### Which of the crystals that contain carbon has the wanted band gap

The candidates are 12 crystals that contain carbon. The goal is a band gap of 3.45 eV, within 0.20 eV. We calculate the band gap of one candidate after another, with PBE0 in VASP 6.6.1. The crystal structures were relaxed beforehand with a different method, PBEsol. The mean atomic mass of each candidate is already known:

| candidate | mean atomic mass (u) |
|---|---|
| Na3MnPCO7 (P2_1/m) | 21 |
| BaC2S2N2 (C2/c) | 36 |
| Si4SnC5 (R3m) | 29 |
| In2CS (P3m1) | 68 |
| GeSiC2 (P3m1) | 31 |
| SnC (wurtzite) | 65 |
| Si5Ge5C2 (Pm) | 44 |
| SiC (P3m1) | 20 |
| SiC (wurtzite) | 20 |
| HfSi3C4 (P-4m2) | 39 |
| NaCSN (R3m) | 20 |
| Al2CS (P3m1) | 25 |

We choose by mean atomic mass. For crystals that contain carbon, a higher mean atomic mass has mostly gone with a smaller band gap. The calculation for Na3MnPCO7 comes first. It gives a band gap of 5.19 eV. The value is too high. A higher mean atomic mass should help, so we try HfSi3C4 (39 u). It gives 2.13 eV. Linear estimate for the mean atomic mass: about 31 u. Nearest remaining candidate: GeSiC2, with 31 u. Result: 3.33 eV. The result meets 3.45 eV. This is the crystal we sought, found after three runs.